**Finding the biaxial strain in the (0001) plane that gives Ga4TeSeS2 (P3m1) the wanted mean nearest-neighbour distance**

This memo tracks a search on Ga4TeSeS2 (P3m1). The biaxial strain in the (0001) plane is varied until the mean nearest-neighbour distance is 2.437 Å within 0.001 Å. All runs use PET-MAD-S 1.6+D3(BJ) in UPET. We can run at -0.8, 0, +0.8 and +1.6 % and at no other setting.

We begin at 0 % and get 2.429 Å. The last result was too low. The next step follows because stretching a crystal usually moves its atoms apart. It is +1.6 %, which gives 2.444 Å. A linear estimate puts the target near +0.85 %. The run at +0.8 %, the nearest available, gives 2.437 Å. This is within the tolerance. The search ends after three runs.

Table of all runs, in the order performed:

| strain (%) | mean nearest-neighbour distance (Å) |
|---|---|
| 0 | 2.429 |
| 1.6 | 2.444 |
| 0.8 | 2.437 |